Selection of a crystal with a required maximum zone-centre phonon frequency without LO shift from crystals that contain iodine

This entry records the search for a crystal, among 9 crystals that contain iodine, with a maximum zone-centre phonon frequency without LO shift of 364.06 cm⁻¹, within 20.00 cm⁻¹. The maximum zone-centre phonon frequency without LO shift is calculated with MACE-MPA-0 in MACE, one candidate at a time. The values of the mean atomic mass, known beforehand for all candidates, are given in the table below.

```
candidate	structure	mean atomic mass (u)
Tl2ICl	P4/mmm	143
CsRbI2	R-3m	118
LiAgIBr	R3m	80
Co2CuP2I2	F-43m	71
CaMgAsI	Pmm2	67
K2HgSnI6	P4/mmm	116
RbIO4	F-43m	46
In3IO4	P4/mmm	67
CsLiI2	P-3m1	98
```

Previous results for crystals that contain iodine suggest that the maximum zone-centre phonon frequency without LO shift is mostly lower when the mean atomic mass is higher, and the candidates are chosen accordingly.

For the first candidate, LiAgIBr, the calculation yields 189.07 cm⁻¹. Too low. The search turns to CaMgAsI, whose mean atomic mass of 67 u is lower, and finds 359.30 cm⁻¹. This crystal therefore meets the target of 364.06 cm⁻¹ within the tolerance and is the one sought.